Calculations with PBEsol in the unnamed code seek the strain along [1-100] under uniaxial stress at which the maximum zone-centre phonon frequency without LO shift of SiC (R3m) equals 929 cm⁻¹, within 1 cm⁻¹. Runs can be made at -3, -1.5, 0, +1.5 and +3 % only.

The search starts at 0 %. This gives 940 cm⁻¹.

The value is above the target. The direction is not yet known, so a second run follows at +1.5 %. The result is 934 cm⁻¹.

A linear estimate from the last two runs puts the target near +2.8 %. The closest setting is +3 %, which gives 929 cm⁻¹.

The result lies within the tolerance. No further runs were needed.